The aim is to establish, by MACE-MPA-0 calculations in MACE, the strain along [001] under uniaxial stress at which the volume per atom of FeSe2 (Pnnm) equals 16.333 Å³ to within 0.020 Å³. Runs are limited to -1.5, 0, +1.5 and +3 %, and no intermediate settings are available.

A first calculation at +3 % yields 16.613 Å³. It is known that stretching a crystal usually gives it more volume. As the present value is too high, the next run uses 0 %, which returns 16.329 Å³. This meets the target of 16.333 Å³ within tolerance. The search is complete after two runs.